A longitudinal speed of sound of 4.925 km/s, to within 0.100 km/s, is wanted from among 11 crystals that contain titanium. The longitudinal speed of sound is worked out in UPET with PET-OMAD-S, one crystal at a time.

Known in advance for every candidate is its mean atomic mass, given here.

```
candidate     structure  mean atomic mass (u)
Ti3Ru2Os          P-3m1                  89.3
TiMo7              P2/m                  89.9
TiBeSi         P6_3/mmc                  28.3
TiPt3Si4             Pm                  93.2
Ti4Si3Ge           P2/m                  43.5
Ti6GaSiB            P-6                  44.0
HfTi2V3N6          C2/m                  42.6
Ti4Ge3C              Pm                  52.7
ZrTi3N4           Pm-3m                  36.4
Zr2HfTiSi3Ge         Pm                  70.7
HfTiC               R3m                  79.5
```

Earlier results for crystals that contain titanium show that those with a higher mean atomic mass mostly have a lower longitudinal speed of sound. This guides the choice here, though the rule is drawn from crystals that contain titanium only.

For TiMo7, the first candidate, the longitudinal speed of sound is 5.970 km/s. Since the value is too high, TiPt3Si4 is chosen for its higher mean atomic mass of 93.2 u. Its result is 4.910 km/s. The crystal matches the target of 4.925 km/s, so no further crystals need checking.